### A screen of crystals that contain nitrogen for a chosen density

Among 8 crystals that contain nitrogen, we searched for one with a density of 4.34 g/cm³, within 0.20 g/cm³, calculating the density with PBEsol in VASP 6.6.1 for one candidate at a time.

Each candidate is listed below together with its known mean atomic mass.

| candidate | mean atomic mass (u) |
|---|---|
| Al4GaN5 (Imm2) | 24.8 |
| CdGe2SnN4 (Cm) | 54.1 |
| Nb6CN2 (P-31c) | 66.4 |
| Hf2TiNbN4 (Cmmm) | 69.2 |
| B6As3P2N (P3m1) | 30.5 |
| TiSeSN2 (I-4m2) | 37.4 |
| La4B2N3O2 (Cm) | 59.2 |
| Zr3AlN (Pm-3m) | 62.9 |

Previous results on crystals that contain nitrogen showed the mean atomic mass and the density mostly rising together, those with a higher mean atomic mass having a higher density. This guided the search.

For Nb6CN2, calculated first, the density came out as 8.27 g/cm³.

Since the value exceeded the target, the next candidate was chosen with a lower mean atomic mass. The calculation for TiSeSN2 (37.4 u) yielded 4.41 g/cm³.

The result met the target of 4.34 g/cm³ within the tolerance, and this crystal was taken as the one sought.